At which number of layers does the band gap of Al2TeSe (R3m) equal 1.66 eV, within 0.03 eV? r2SCAN+D3(BJ) calculations in GPAW 26.7.0 are used to answer this. The crystal structures had been relaxed with PBE+D3(BJ) before these calculations. Runs are available at 1, 2, 3 and 4 layers and at no intermediate or further settings.

Starting at 4 layers, the calculated value is 1.24 eV. The first run used a setting at one end of the available range, and the result was too low. Only settings on one side are therefore left, and 3 layers was run next. It gave 1.42 eV. The change was in the right direction but too small. Going further, to 1 layer, gives 1.89 eV. Since the target is between the values at 1 layer and 3 layers, 2 layers is chosen next. The result is 1.67 eV. This is sufficiently close to the target of 1.66 eV, so the search ends after four runs.